### Screening of crystals of space group R3 that contain oxygen by band gap

Among 13 crystals of space group R3 that contain oxygen, a crystal with a band gap of 3.327 eV, to within 0.100 eV, was sought. Candidates were calculated one after another with PBE, using Quantum ESPRESSO. The atomic positions and cell shapes were taken from an earlier relaxation with PBEsol. Values of the mean atomic mass, already known for every candidate, are given in the table below.

```json
[
  {"candidate": "Mg2SiGeO6", "mean atomic mass (u)": 25},
  {"candidate": "KLiNb2O6", "mean atomic mass (u)": 33},
  {"candidate": "LaFeBi2O6", "mean atomic mass (u)": 71},
  {"candidate": "CoSnBi2O6", "mean atomic mass (u)": 69},
  {"candidate": "TaNbAg2O6", "mean atomic mass (u)": 59},
  {"candidate": "LaSc2InO6", "mean atomic mass (u)": 44},
  {"candidate": "MgZnSiSnO6", "mean atomic mass (u)": 33},
  {"candidate": "GaIn2BiO6", "mean atomic mass (u)": 60},
  {"candidate": "Ti2FeNiO6", "mean atomic mass (u)": 31},
  {"candidate": "Li2Ta2Te3O3", "mean atomic mass (u)": 81},
  {"candidate": "In3BiO6", "mean atomic mass (u)": 65},
  {"candidate": "LaAlFe2O6", "mean atomic mass (u)": 37},
  {"candidate": "Li4TaNb3O12", "mean atomic mass (u)": 34}
]
```

Earlier work on crystals of space group R3 that contain oxygen had shown a general tendency for a higher mean atomic mass to accompany a smaller band gap, and the search followed this tendency.

Mg2SiGeO6 was calculated first, and its band gap was found to be 4.673 eV. As the value exceeded the target, the next candidate was LaSc2InO6, whose mean atomic mass was higher at 44 u. The result was 3.274 eV. With this result the search was complete, as the crystal met the target.